**Finding a target Young's modulus among crystals of space group I-4m2**

Which of 14 crystals of space group I-4m2 has a Young's modulus of 327 GPa, within 10 GPa? The Young's modulus is calculated with SevenNet-l3i5 in SevenNet, one candidate at a time. The volume per atom of each candidate is known from earlier calculations. The values are listed below.

```
candidate   volume per atom (Å³)
Hf2TiNbN4                  11.08
VCoB2                       8.48
ZrSi2SnO8                  11.18
LaNbSi2O8                  12.14
Y2VPO8                     13.14
Si3Ge5Sn2                  24.59
AlCoCuIr                   12.72
ZrHf2TaN4                  11.57
Hg5Te4Se                   35.68
HfSi2SnO8                  11.00
AlGa4SbAs4                 24.89
BeHg2Te2Se                 29.62
Zr2HfNbN4                  11.79
TiSi2SnO8                  10.46
```

Earlier work on crystals of space group I-4m2 shows a trend. A larger volume per atom mostly comes with a lower Young's modulus. The next candidate is chosen with this in mind. The first candidate is LaNbSi2O8. Its Young's modulus comes out at 143 GPa. This is too low. So a crystal with a smaller volume per atom is next: VCoB2, with a volume per atom of 8.48 Å³. It gives 324 GPa. VCoB2 meets the target with 324 GPa. This took two runs.